## Setting the density of VWN2 (Pmm2) by varying the strain along [001] under uniaxial stress

The density of VWN2 (Pmm2) depends on the strain along [001] under uniaxial stress. Runs with r2SCAN in GPAW are used to find where it comes to 11.762 g/cm³, within 0.009 g/cm³. Runs can only be done at -2.4, -1.6, -0.8 and 0 %. Nothing in between is available.

We start at 0 % and obtain 11.585 g/cm³. The value so far is too low. Since stretching a crystal usually lowers its density, the next run moves to −1.6 %, which gives 11.701 g/cm³. Joining the last two results by a straight line gives about −2.44 % for the target. At −2.4 %, the nearest setting, the result is 11.758 g/cm³. That is close enough to the target of 11.762 g/cm³, so the search stops here after three runs.